A search over the isotropic strain for a wanted volume per atom of ZrN (rock salt)

The aim of this experiment is to find the isotropic strain at which ZrN (rock salt) has a volume per atom of 12.29 Å³, with a tolerance of 0.08 Å³. The runs use PBEsol in the unnamed code. We can perform runs at -4.79, -1.1, 0, +1.47, +2.01 and +5.01 %, but at no other settings.

Starting at +2.01 %, the result is 12.52 Å³.

The present result is too high, and a stretched lattice has more volume per atom. This points to +1.47 % as the next setting. There the value comes out at 12.33 Å³.

With this the target of 12.29 Å³ is met within the tolerance, and the search is complete.